# Matching a target shear modulus within crystals that contain sulfur

The aim is to find, among 11 crystals that contain sulfur, a crystal with a shear modulus of 59.95 GPa, to within 1.00 GPa. Each candidate is calculated in turn with MACE-MPA-0 in MACE.

I start from the formation energies of the candidates, which earlier calculations provide:

```json
[
  {"candidate": "CdS (zinc blende)", "formation energy (eV/atom)": -0.65},
  {"candidate": "CdHgSeS (P3m1)", "formation energy (eV/atom)": -0.39},
  {"candidate": "Mg2ZnCdS4 (Cm)", "formation energy (eV/atom)": -1.07},
  {"candidate": "CrAgWS4 (P2/m)", "formation energy (eV/atom)": -0.43},
  {"candidate": "ZrHfV2S8 (P1)", "formation energy (eV/atom)": -0.99},
  {"candidate": "CuAg3SO (R3m)", "formation energy (eV/atom)": -0.20},
  {"candidate": "HfSO (P2_13)", "formation energy (eV/atom)": -2.66},
  {"candidate": "Sr4ScNbS8 (C2/m)", "formation energy (eV/atom)": -1.70},
  {"candidate": "SiGeS3O (P1)", "formation energy (eV/atom)": -0.88},
  {"candidate": "Ca3GeS (Pnma)", "formation energy (eV/atom)": -1.13},
  {"candidate": "Sr2MgReS6 (Fm-3m)", "formation energy (eV/atom)": -0.97}
]
```

Earlier results for crystals that contain sulfur show that those with a higher formation energy mostly have a lower shear modulus. I use this to guide the choice.

My first run is for Sr4ScNbS8. The shear modulus is 24.28 GPa. Too low. I pick HfSO, with a lower formation energy of −2.66 eV/atom, and get 60.11 GPa. This crystal meets the target, which ends the search after two runs.